Screening of crystals that contain chlorine for a chosen basal-plane thermal expansion coefficient at 300 K

To find which of 11 crystals that contain chlorine has a basal-plane thermal expansion coefficient at 300 K of 25.96 ×10⁻⁶/K within 0.70 ×10⁻⁶/K, I calculated the candidates one by one using Quantum ESPRESSO at the PBEsol level. Earlier calculations provide the following values of the shear modulus for the candidates.

| candidate | structure | shear modulus (GPa) |
|---|---|---|
| Ca2PCl | R-3m | 24 |
| SrClF | P4/nmm | 27 |
| AlCl3 | R-3c | 34 |
| BaICl | P4/nmm | 13 |
| PbClF | P4/nmm | 21 |
| BeCl2 | P3_121 | 14 |
| Sr2NCl | R-3m | 32 |
| BaClF | P4/nmm | 20 |
| Ca2NCl | R-3m | 42 |
| Ba2NCl | R-3m | 21 |
| K2NiCl4 | P4/mmm | 9 |

The choice was guided by earlier results for crystals that contain chlorine, in which a higher shear modulus mostly came with a smaller basal-plane thermal expansion coefficient at 300 K. I began with Ca2NCl, which gave 14.15 ×10⁻⁶/K. The value was too low. SrClF has a lower shear modulus (27 GPa) and gave 26.07 ×10⁻⁶/K. With this result inside the tolerance, this crystal is the one sought, found after two runs.